Among 9 crystals that contain potassium, one with a minimum direct gap of 0.860 eV is sought, within 0.200 eV. The minimum direct gap comes from AM05 runs in SIESTA 5.4.2, one candidate after the other. All geometries come from an earlier relaxation with PBEsol.

Each candidate's mean atomic mass, known beforehand, is given below.

| candidate | mean atomic mass (u) |
|---|---|
| K5Br2Cl3 (R-3m) | 46.2 |
| KYSn2O6 (I-42m) | 46.1 |
| K4TaAlCl12 (R-3m) | 43.9 |
| K2Pd3Se4 (Fddd) | 79.3 |
| KYHf2O6 (I-42m) | 58.1 |
| CsKAs2F12 (P-1) | 34.4 |
| KYTi2O6 (I-42m) | 32.0 |
| KTlAs2F12 (P-1) | 38.8 |
| KInSe2 (I-42d) | 78.0 |

For crystals that contain potassium, earlier results link a higher mean atomic mass to a smaller minimum direct gap in most cases, which helps pick the next candidate. First: CsKAs2F12. Result: 5.198 eV. That is too high, so the next candidate has a higher mean atomic mass: KInSe2, at 78.0 u. It gives 1.458 eV. Too high. Next comes K2Pd3Se4, with a higher mean atomic mass of 79.3 u. Result: 0.865 eV. The result lies within the tolerance, so this is the crystal being sought.